**Searching among films that contain oxygen for a crystal with a chosen electron affinity**

Target for this search: an electron affinity of 4.976 eV, within 0.090 eV, among 11 films that contain oxygen. Candidates are calculated in turn with PBE in GPAW. These results rest on structures relaxed earlier with PBEsol.

Earlier calculations already provide band gap for all candidates, summarised in this table.

| candidate | crystal structure | film | band gap (eV) |
|---|---|---|---|
| Al2O3(11-20) | R-3c | 7.2 Å | 3.19 |
| Zr3Ge2O10(001) | – | 8 Å, Ge at the surface | 2.52 |
| Au2O3(010) | Fdd2 | 12.8 Å | 0.25 |
| Si3SO5(110) | – | 11 Å, S at the surface | 3.33 |
| LiGeBO4(100) | I-4 | 11.3 Å | 3.56 |
| AgAsO2(001) | C2 | 6.3 Å | 2.24 |
| Ta3P3Se2O13(100) | – | 10 Å, Se at the surface | 0.68 |
| Si2CSO(010) | Cc | 12.3 Å | 2.01 |
| GeO2(0001) | P3_121 | 5.7 Å | 2.22 |
| SiO2(10-10) | P3_121 | 10.0 Å | 4.02 |
| V2SO4(010) | – | 12 Å, S at the surface | 1.02 |

For films that contain oxygen, earlier results indicate that electron affinity mostly falls where band gap is larger. The search uses this to pick candidates.

Starting with Au2O3(010), the calculation gives 5.801 eV. Too high. Next is V2SO4(010), whose band gap of 1.02 eV is larger, with a result of 5.580 eV. Next, Al2O3(11-20) is chosen, since its band gap of 3.19 eV lies nearest to the 3.12 eV given by a straight line through the last two results. It gives 3.761 eV. From the last two results, a straight line points to a band gap of about 1.74 eV. Closest to that is Si2CSO(010), with 2.01 eV, which gives 3.829 eV. After four runs, the search has not found the wanted crystal. The results so far, together with the rule that guided the search, place its band gap between 1.02 eV and 2.01 eV, yet none of the untried candidates falls in that range. The closest result came from V2SO4(010), with 5.580 eV.